# Selection among films that contain lead by ionisation energy

The aim is to identify which of 14 films that contain lead has an ionisation energy of 5.908 eV, within 0.090 eV. The ionisation energy is calculated for one candidate at a time, using LDA in VASP 6.6.1. The geometries were taken from an earlier relaxation carried out with PBEsol. The following table gives the band gap of each candidate, taken from previous calculations.

| candidate | crystal structure | film | band gap (eV) |
|---|---|---|---|
| Pb2SeS(11-20) | P3m1 | 4.2 Å | 1.20 |
| SiGe2Pb(11-20) | P3m1 | 10.4 Å | 0.21 |
| GeSnPbC(11-20) | P3m1 | 8.1 Å | 0.37 |
| SnPb4Se5(110) | I4/mmm | 12.1 Å | 0.59 |
| Pb5SeS4(010) | Immm | 11.9 Å | 0.97 |
| SnPbF4(001) | – | 8 Å, Sn at the surface | 3.71 |
| Pb5Te2Se3(100) | C2/m | 12.7 Å | 0.88 |
| PbF2(001) | – | 8 Å, Pb at the surface | 4.29 |
| PbI2(001) | rutile | 7.1 Å | 1.52 |
| Pb3SeS2(010) | Immm | 6.0 Å | 1.29 |
| GePbSeS(110) | Pmn2_1 | 7.6 Å | 0.60 |
| PbClF(100) | P4/nmm | 6.1 Å | 3.14 |
| SrPbF4(001) | – | 8 Å, Sr at the surface | 4.38 |
| CaPbS2(11-20) | R-3m | 6.1 Å | 0.25 |

In earlier results for films that contain lead, those with a larger band gap have mostly shown a higher ionisation energy. The search makes use of this relation when selecting candidates.

The search begins with Pb5Te2Se3(100). Its ionisation energy is calculated to be 5.029 eV. As the result is too low, a candidate with a larger band gap is taken next. For PbI2(001) (1.52 eV), the calculation gives 5.860 eV. This crystal is therefore the one sought, and the search ends after two runs.